Screening crystals that contain magnesium for a target formation energy

Which of 11 crystals that contain magnesium has a formation energy of −0.983 eV/atom within 0.080 eV/atom? Formation energy is calculated one candidate at a time with PBEsol in VASP. Earlier calculations give the mean nearest-neighbour distance of each candidate:

| candidate | structure | mean nearest-neighbour distance (Å) |
|---|---|---|
| MgCu2SnS4 | I-4 | 2.3206 |
| Ca2Mg4Bi3P | P3m1 | 2.8585 |
| Lu2MgSnO6 | P4/mmm | 2.0472 |
| Mg2HgSeS2 | Imm2 | 2.4842 |
| Mg5TeS4 | R3m | 2.4732 |
| Ca2MgBi2H4O10 | P-1 | 1.6880 |
| Mg3ZnCd2Se3S3 | P31m | 2.4440 |
| Mg5ZnAl2 | Amm2 | 2.9436 |
| MgCo6Ge6 | P6/mmm | 2.4169 |
| Mg4GeSnO8 | P3m1 | 1.9081 |
| Mg4CuAs3 | P-6m2 | 2.6427 |

Among crystals that contain magnesium, those with a larger mean nearest-neighbour distance have mostly had a higher formation energy in earlier results, which guides the search.

For Mg4GeSnO8, the first candidate, formation energy is −2.280 eV/atom. Since the target is undershot, the next candidate is Mg2HgSeS2, whose mean nearest-neighbour distance is larger at 2.4842 Å, and it returns −0.959 eV/atom. This crystal is the one looked for, and the search ends here.